Among 12 crystals that contain niobium, I want the one whose density comes to 9.7 g/cm³ within 0.2 g/cm³. The density is calculated with PBE in VASP 6.6.1, candidate by candidate.

The mean atomic mass of each candidate, known before the search:

| candidate | structure | mean atomic mass (u) |
|---|---|---|
| NbAg4 | P-3m1 | 104.9 |
| NbB3 | Cu3Au type | 31.3 |
| NbH | Pnma | 47.0 |
| Ta2NbN3 | Immm | 82.8 |
| ZrNb3N | P-6m2 | 76.8 |
| Nb3Si | Cu3Au type | 76.7 |
| Li6NbBe2 | Fm-3m | 17.0 |
| NbAs | rock salt | 83.9 |
| TiNbTe3 | P-31m | 104.7 |
| Y3NbO2 | P4/mmm | 65.3 |
| TiNbTe3 | cubic perovskite | 104.7 |
| NbRu3C | P-6m2 | 81.6 |

My choice follows earlier results for crystals that contain niobium, in which a higher mean atomic mass mostly came with a higher density.

I start with NbH: 7.5 g/cm³. The result is too low. Next is Y3NbO2, with a mean atomic mass of 65.3 u, which is higher. It gives 6.4 g/cm³. Y3NbO2 does not follow the guide: its result is further off. So mean atomic mass is not the only thing that matters, and I continue. Since the value is too low, I pick TiNbTe3 (P-31m), whose mean atomic mass is higher at 104.7 u. Result: 6.9 g/cm³. Too low, so next a crystal with a higher mean atomic mass: NbAg4, at 104.9 u. It gives 9.8 g/cm³. That is the one. I stop here.